To determine the biaxial strain in the (001) plane at which Li2O (antifluorite) attains a band gap of 4.64 eV, within 0.01 eV, a series of PBEsol calculations was carried out in Quantum ESPRESSO. Only the settings 0, +1.2, +2.4 and +3.6 % can be examined, as the runs are restricted to these values.

The first calculation, at 0 %, gives 4.90 eV. With the first run placed at one end of the range of settings and its result too high, the remaining candidates all lay on one side, and the following run, at +1.2 %, gave 4.81 eV. A linear estimate based on the two most recent runs places the target near +3.5 %, so the next calculation is made at +3.6 %, the closest available setting. It yields 4.64 eV. That result falls within the tolerance, which brought the search to an end.